Runs with HSE06 in VASP 6.6.1 are made on 9 crystals that contain nitrogen, one candidate at a time, to find one with a band gap of 2.225 eV to within 0.100 eV. These runs used structures relaxed previously with PBE.

Each candidate's mean atomic mass is already on hand and is given in the table below.

```
candidate,structure,mean atomic mass (u)
ScN,zinc blende,29.5
YAl2GaN4,P3m1,33.6
Ga2PN,P3m1,46.1
SrSnN2,P4/nmm,58.6
YN,zinc blende,51.5
ZrHf2TiN4,Pmm2,69.0
MgZrN2,R-3m,35.9
Sc2Ga3InN6,P3m1,41.5
Ge2SiN4,I-42d,32.8
```

The choice is steered by earlier results for crystals that contain nitrogen, in which mean atomic mass and band gap mostly move in opposite directions, a higher mean atomic mass going with a smaller band gap.

The calculation for YAl2GaN4, the first candidate, gives 3.207 eV. That is too high, so a crystal with a higher mean atomic mass is next: Sc2Ga3InN6, whose mean atomic mass is 41.5 u. It gives 1.811 eV. Linear estimate from the last two results: a mean atomic mass of about 39.2 u. The closest remaining candidate is MgZrN2, at 35.9 u, which gives 2.062 eV. No match found over three runs. The search rule, taken with the results to date, points to a mean atomic mass between 33.6 u and 35.9 u for the crystal we are after. None of the candidates not yet tried lies in that interval. The closest was MgZrN2, at 2.062 eV.